Our goal is a crystal with a minimum optical phonon frequency of 166 cm⁻¹, allowing 3 cm⁻¹ either way. There are 11 crystals of space group R3m to choose from, and each calculation, done with SevenNet-0 in SevenNet, covers one of them. For each candidate, the bulk modulus is known from earlier calculations and is shown in the table.

\begin{tabular}{lr}
\hline
candidate & bulk modulus (GPa) \\
\hline
La2PdPtBi2 & 70 \\
GeSnCO & 103 \\
In5As3P2 & 47 \\
TiSiC2 & 191 \\
HgPbTeSe & 30 \\
ScInCdO4 & 135 \\
MgZn2CdO4 & 113 \\
Li2Zn2PN & 70 \\
Pb2ClF3 & 35 \\
Zn2In2CdO6 & 127 \\
Al5SbP2N2 & 77 \\
\hline
\end{tabular}

For crystals of space group R3m, earlier results show the bulk modulus and the minimum optical phonon frequency mostly rising together, so a higher bulk modulus suggests a higher minimum optical phonon frequency. That guides our choice. The first candidate is MgZn2CdO4. Its minimum optical phonon frequency comes out as 47 cm⁻¹. Since the result is too low, TiSiC2 comes next. Its bulk modulus of 191 GPa is higher. The calculation gives 164 cm⁻¹. The result is close enough, so the search can stop here with this crystal.